The share of Se replaced by S at which PtSnSe4 (single layer) reaches a target lattice parameter a

We ask at which share of Se replaced by S the lattice parameter a of PtSnSe4 (single layer) reaches 3.630 Å within 0.008 Å, and answer this with PBEsol calculations in GPAW. We compute this quantity only at 0, 25, 50, 75 and 100 %.

We start at 0 % and obtain 3.754 Å. Because the first run sits at an extreme setting and its value exceeds the target, every remaining candidate lies on one side. The next run uses 25 % and yields 3.715 Å. A linear estimate from the last two runs puts the target near 79 %, so we run at 75 %, the closest available setting, and obtain 3.633 Å. This run satisfies the tolerance and completes the search.